The problem is to find the strain along [001] under uniaxial stress at which the minimum direct gap of Sr2ZrO4 (I4/mmm) reaches 3.21 eV, within 0.01 eV. Calculations with PBEsol in Quantum ESPRESSO are used to answer it. The search is restricted to the settings at which runs can be performed, namely -2.4, -1.6, -0.8 and 0 %.

The calculation at 0 %, our starting point, gives 3.26 eV. The first run was made at the extreme setting, and the value obtained is too high. Only settings on one side remain, so −1.6 % is taken next. It gives 3.15 eV. A linear estimate from the last two results places the target near −0.73 %. We therefore run at −0.8 %, the nearest setting available, and obtain 3.21 eV. This value is close enough to 3.21 eV, and the search is complete after three runs.